Calculations with PBEsol in GPAW are used to find the share of Ga replaced by Al that gives Ga3InAs4 (Amm2) a band gap of 1.2 eV, with a tolerance of 0.1 eV. Runs are available at 0, 50, 83.3 and 100 % and at no intermediate or further settings.

The first calculation is done at 50 % and gives 0.5 eV. Because the value is too low and one point does not give the direction, the next run is at 0 %. The result is 0.0 eV. Going the other way, to 83.3 %, gives 0.7 eV, because the previous step moved away from the target. The change was in the right direction but too small. Going further, to 100 %, gives 1.1 eV. Since this is close enough to 1.2 eV, the search is complete.